We seek the share of P replaced by Sb at which GaIn3P4 (P-43m) has an estimated Vickers hardness of 3.51 GPa. A deviation of 0.07 GPa is accepted. The estimated Vickers hardness is calculated with PET-MAD-S 1.6, using UPET 0.3.1. Only the settings 25, 50, 75 and 100 % can be computed. Values between them are not available.

The first setting is 25 %. It gives 4.61 GPa.

The value from the first run is too high. That run used the outermost setting, so nothing lies further in that direction. We therefore turn to 50 %, and obtain 4.00 GPa.

On a linear estimate, the target lies at about 70 %. The nearest setting we can use is 75 %. There the value is 3.55 GPa.

The result is close enough to 3.51 GPa. The search is complete after three runs.